Suppose we want the lattice parameter b of CsCrP2Se7 (C2) to be 10.2299 Å, within 0.0200 Å. At which pressure does this happen? We find out through calculations with PET-OMat-S, run in UPET 0.3.1. Only 0, 0.5, 1, 1.5 and 2 GPa are available as settings for the runs, and any answer must be chosen from among them.

To get started, we calculate at 0 GPa and obtain 10.3308 Å. Since the result so far is too high and since pressure usually shortens the lattice parameters, the sensible next step is 0.5 GPa. Running it gives 10.2226 Å. The result lies within the tolerance, which means the search is finished. Reaching 10.2299 Å took two runs. Interpolating between the calculated points, we estimate that the value would be exactly 10.2299 Å at roughly 0.466 GPa.